Tuning the density of HfSiC2 (P6_3mc) by strain along [11-20] under uniaxial stress

The question for this entry: at which strain along [11-20] under uniaxial stress does the density of HfSiC2 (P6_3mc) reach 7.29 g/cm³, within 0.01 g/cm³? We answer it with PBEsol calculations in VASP 6.6.1. Only -3, -1.5, 0, +1.5 and +3 % are available as settings for a run.

We start at 0 % and get 7.38 g/cm³.

The current result is too high. It helps to recall that stretching a crystal usually lowers its density. Following that, we moved to +3 %, with a result of 7.29 g/cm³. That meets the target of 7.29 g/cm³ within the tolerance, so no further runs are needed.